**Selecting from crystals that contain titanium a crystal of given mean nearest-neighbour distance**

There are 10 crystals that contain titanium to choose from, and the aim is a mean nearest-neighbour distance of 2.1553 Å, within 0.0200 Å. Each candidate's mean nearest-neighbour distance is computed separately at the PBEsol level in VASP 6.6.1. The candidates, together with their mean atomic mass, already known, are set out below.

| candidate | structure | mean atomic mass (u) |
|---|---|---|
| Ti2S3O | Amm2 | 35 |
| ZrTiSn2O6 | P4mm | 47 |
| Ti3PtSi4 | Pm | 56 |
| ZrTiCd2O6 | P4/mmm | 46 |
| Ti4Al2PC | P-3m1 | 36 |
| Ti2Al3NiRu4 | P4mm | 64 |
| TiTa3Nb4C4 | P3m1 | 84 |
| ZrHfTiN3 | P3m1 | 60 |
| TiTaN2O | Fmmm | 55 |
| TiSi3O8 | P-4 | 22 |

Which candidate to try is decided with reference to crystals that contain titanium, for which earlier work shows that a higher mean atomic mass is mostly accompanied by a larger mean nearest-neighbour distance.

First in line is ZrHfTiN3, with a calculated mean nearest-neighbour distance of 2.1905 Å.

As the result exceeds the target, the next candidate should have a lower mean atomic mass. Ti3PtSi4, with 56 u, yields 2.4631 Å.

Against expectation, Ti3PtSi4 lies further from the target than before, which shows that the mean atomic mass alone does not decide the outcome. We proceed with the search. As the result exceeds the target, the next candidate should have a lower mean atomic mass. Ti4Al2PC, with 36 u, yields 2.3842 Å.

Being too high, the result points towards a lower mean atomic mass. The choice falls on TiSi3O8 (22 u), which gives 1.6383 Å.

On a linear estimate from the last two results, the target corresponds to a mean atomic mass of roughly 32 u. The closest remaining candidate is Ti2S3O, at 35 u, which yields 2.1662 Å.

This is the crystal that was looked for, and no further candidates need be examined.